Of 13 crystals that contain selenium, one was sought with a minimum direct gap of 1.16 eV, within 0.06 eV. The minimum direct gap was calculated candidate by candidate, using r2SCAN in VASP.

Before the runs, the mean atomic mass of all candidates was available, as follows.

```
candidate            mean atomic mass (u)
Zr3TiSe8 (Pmm2)                      79.4
SrSe2 (I4/mcm)                       81.9
Mg2Cd2TeSeS2 (Amm2)                  68.0
TiSn3Se2S6 (C2)                      62.9
MgZnSe2 (R-3m)                       61.9
Ga2SeS2 (Imm2)                       56.5
Pb3TeSe2 (P2/m)                     151.2
Sc4TeSeO4 (Cmmm)                     45.0
ZrHfSe4 (Cmmm)                       97.6
Zn4Te3Se (P-4m2)                     90.4
Na3SeO4F (I4/mcm)                    25.7
In6Se7 (P2_1/m)                      95.5
AlAgSe2 (R-3m)                       73.2
```

The next candidate was chosen using earlier results for crystals that contain selenium, in which a higher mean atomic mass mostly came with a smaller minimum direct gap.

First candidate: Ga2SeS2. Its minimum direct gap came out as 1.26 eV. Since the value was too high, the next candidate needed a higher mean atomic mass. TiSn3Se2S6, at 62.9 u, was run and gave 0.51 eV. Below target, so the search went to MgZnSe2, whose mean atomic mass of 61.9 u is lower. Result: 1.18 eV. Its result lay within the tolerance, so this was the crystal looked for. The search ended after three runs.